We look for the thickness of a film with (0001) faces that brings the band gap of K3Sb (P6_3/mmc) to 0.48 eV, with a tolerance of 0.01 eV. The calculations use PBEsol as implemented in GPAW 26.7.0. The calculations are limited to a fixed set of settings, namely 5.3, 10.7, 16 and 21.4 Å.

At 5.3 Å, the starting point, the result is 0.57 eV.

With the first run already at an end of the range and its value too high, there was just one direction left to go. Moving that way to 16 Å gave 0.51 eV.

The last step went the right way but not far enough, so we continue to 21.4 Å. It gives 0.48 eV.

The result falls within the tolerance, which completes the search in three runs.